The aim is to find the biaxial strain in the (001) plane at which Ag2Mo5 (Fmmm) has a volume per atom of 16.03 Å³, within 0.02 Å³. Method: EAM in LAMMPS. Calculations can be done at -2.25, -1.5, -0.75 and 0 % and at no other setting.

Starting at 0 % gives 16.32 Å³.

The current value is too high. It is known that stretching a crystal usually gives it more volume. This points to −0.75 %, and the run there gives 16.17 Å³.

A straight line through the two latest runs points to about −1.45 %. The run at −1.5 %, closest to it, gives 16.02 Å³.

The result lies within the tolerance, so no further run is needed.